**Search over isotropic strain for a given band gap of KTaO3 (cubic perovskite)**

Using the unnamed code with PBEsol, a series of runs is made to locate the isotropic strain at which the band gap of KTaO3 (cubic perovskite) matches 2.02 eV to within 0.01 eV. The set of permitted settings is limited to 0, +0.6, +1.2, +1.8, +2.4 and +3 %, and any run must use one of these.

Run one is made at +3 % and gives 1.94 eV. The first run was made at one end of the range of settings, and its value came out too low. Only settings on one side of it therefore remain, so +2.4 % was run next, giving 1.98 eV. A straight line through the last two runs reaches the target at about +1.80 %. The nearest available setting is +1.8 %, which gives 2.02 eV. The target is reached to within tolerance, and the search ends.